Goal: find which of 13 crystals that contain gadolinium has a maximum zone-centre phonon frequency without LO shift of 153.25 cm⁻¹, within 20.00 cm⁻¹. Candidates are calculated one at a time with SevenNet-l3i5 in SevenNet. Earlier calculations have already provided the volume per atom of every candidate:

```
candidate  structure  volume per atom (Å³)
GdYTe2         P-6m2                30.185
GdFeCoGe2      I-4m2                16.219
Gd2BiN        P4/nmm                23.884
GdAlGa2O6         Cm                12.315
GdN        rock salt                15.517
GdNbS4          C2/c                22.405
GdNiRuSi2      I-4m2                16.132
GdY5            Amm2                32.935
Gd2PSe          R-3m                24.453
Gd2SeS          R-3m                23.477
GdAgPb      P6_3/mmc                25.663
GdGaO3           R3c                11.832
Gd2I2NCl       P-4m2                26.875
```

Earlier results show that for crystals that contain gadolinium the volume per atom and the maximum zone-centre phonon frequency without LO shift mostly move in opposite directions: a larger volume per atom, a lower maximum zone-centre phonon frequency without LO shift. The choice follows this rule. We start with GdGaO3. Its maximum zone-centre phonon frequency without LO shift comes out as 643.52 cm⁻¹. The result is above the target, so the next candidate has a larger volume per atom. Gd2I2NCl, at 26.875 Å³, gives 276.13 cm⁻¹. A straight line through the last two results puts the target at a volume per atom of about 31.906 Å³. Of the remaining candidates, GdY5 comes nearest (32.935 Å³) and gives 109.39 cm⁻¹. The last two results, joined by a straight line, point to a volume per atom near 31.341 Å³. Among those left, GdYTe2 at 30.185 Å³ is closest, and it gives 149.25 cm⁻¹. This crystal fits the target within tolerance, so the search stops here.